We seek the strain along [0001] under uniaxial stress that brings the volume per atom of GaN (wurtzite) to 11.322 Å³. The tolerance is 0.004 Å³. Calculations use Tersoff in LAMMPS 22 Jul 2025. Calculations are available only at -1.5, -1, -0.5 and 0 %.

At -0.5 %, the result is 11.350 Å³. So far the value is too high. The next setting is -1 %, chosen because stretching a crystal usually gives it more volume. It gives 11.321 Å³. The result lies within the tolerance. The search ends after two runs. An interpolation between the runs places exactly 11.322 Å³ at about -0.983 %.